This search uses PBE in VASP 6.6.1 to find the pressure at which Al3Pt2 (P-3m1) reaches a Drude plasma energy of 5.572 eV within 0.010 eV. The available settings are 0, 4, 8, 12 and 16 GPa. Any answer therefore has to be one of these values.

The first run, at 0 GPa, gives 5.403 eV. We started at the edge of the range of settings. That result was too low, which left only the settings on one side as candidates. Of these, 8 GPa came next, with a result of 5.515 eV.

Drawing a straight line through the last two results, we expect the target near 12.1 GPa. We take the closest setting we can, 12 GPa, and get 5.566 eV. This meets the target within the tolerance, and the search stops here. All together, three runs were made.